Which pressure puts the lattice parameter c of Pt2Si (I4/mmm) at 6.0093 Å, allowing 0.0050 Å either way? Runs with optB88-vdW in CP2K 2026.2 provide the answer. Runs were possible at a fixed set of values, namely 0, 2.5, 5 and 7.5 GPa.

We start at 0 GPa. The result is 6.0491 Å. The result is too high. Basic physics says that pressure usually shortens the lattice parameters. This makes 2.5 GPa the sensible next setting. It returns 6.0124 Å. This meets the target closely enough, and the search ends.